### Finding the biaxial strain in the (001) plane at which Hg4Te2SeS (Aem2) has the wanted density

For Hg4Te2SeS (Aem2), the task is to tune the biaxial strain in the (001) plane until the density is 8.112 g/cm³, within 0.007 g/cm³. Each setting is calculated with Stillinger-Weber in LAMMPS. The available settings are -2.25, -1.5, -0.75 and 0 %, and any answer must come from this list.

Our first calculation was done at -0.75 %. It gives 8.155 g/cm³.

Our current value was too high. Physics helps here: stretching a crystal usually lowers its density. That fixes the side of the next setting, 0 %, and the run there gave 8.108 g/cm³.

This result is inside the tolerance, so the search is complete.

For exactly 8.112 g/cm³, interpolation between the runs gives a setting of about -0.064 %.